**Screening crystals that contain carbon for a target minimum direct gap**

Which of 9 crystals that contain carbon reaches a minimum direct gap of 5.10 eV, within 0.20 eV? PBE calculations in GPAW 26.7.0 test one candidate at a time. Structures come from an earlier relaxation with PBEsol.

Known mean atomic mass of the candidates:

```
candidate            mean atomic mass (u)
InCuC2O6 (R-3)                         30
SiSnC2 (P3m1)                          43
Si3GeC4 (Cm)                           26
CO2 (Ima2)                             15
CO2 (C2)                               15
Na2Zn2CS (P4mm)                        37
CaCO3 (R-3c)                           20
Si4SnC5 (I-4m2)                        29
Mg2C (antifluorite)                    20
```

The choice is guided by earlier results for crystals that contain carbon: a higher mean atomic mass has mostly come with a smaller minimum direct gap. InCuC2O6 comes first. Its minimum direct gap is 0.24 eV. To go up, the next choice is CO2 (Ima2), whose mean atomic mass of 15 u is lower. It gives 7.22 eV. The result is too high. Next comes CaCO3, whose mean atomic mass is higher (20 u). It gives 5.17 eV. This crystal is the one the search was looking for.